Adjusting strain along [001] under uniaxial stress to reach a target transverse strain in Co2NiS4 (spinel)

To find the strain along [001] under uniaxial stress that gives Co2NiS4 (spinel) a transverse strain of 0.71 % (within 0.10 %), we ran a series of PBEsol calculations in VASP. Keep in mind that the calculations are available at -3, -1.5, +1.5 and +3 % and at no other settings.

At -1.5 %, the result is 0.48 %.

At this point the result is too low. It is known that a crystal that is stretched in one direction usually shrinks across it. Following that, the next run uses -3 %, and the value there is 0.99 %. Neither -3 % nor -1.5 % gives a result within the tolerance, although the target of 0.71 % falls between them and no setting lies in between. The nearer one is -1.5 %, with 0.48 %. Linear interpolation suggests the target would be reached at about -2.2 %.